**Matching a wanted mean nearest-neighbour distance among crystals of space group P6_3/mmc**

Among 12 crystals of space group P6_3/mmc, I looked for a mean nearest-neighbour distance of 2.157 Å to within 0.040 Å, calculating one candidate at a time with PBE in CP2K. Each candidate's mean atomic mass was available before the search:

| candidate | mean atomic mass (u) |
|---|---|
| WN2 | 70.62 |
| InSi2N | 46.25 |
| CaIn2As2 | 83.91 |
| MoP2 | 52.63 |
| CuScO2 | 35.12 |
| TiN | 30.94 |
| Zr3Pt | 117.19 |
| Pt2Si | 139.41 |
| BaAgAs | 106.71 |
| Ti2InN | 56.14 |
| YAuO2 | 79.47 |
| LiS | 19.50 |

To pick the next candidate, I leaned on a pattern seen in earlier results for crystals of space group P6_3/mmc: where the mean atomic mass is higher, the mean nearest-neighbour distance is mostly larger as well.

The first candidate is BaAgAs, and its mean nearest-neighbour distance comes out as 2.979 Å. The result is above the target, so I picked TiN, whose mean atomic mass is lower at 30.94 u. It gives 2.141 Å. So this is the crystal the search was meant to find.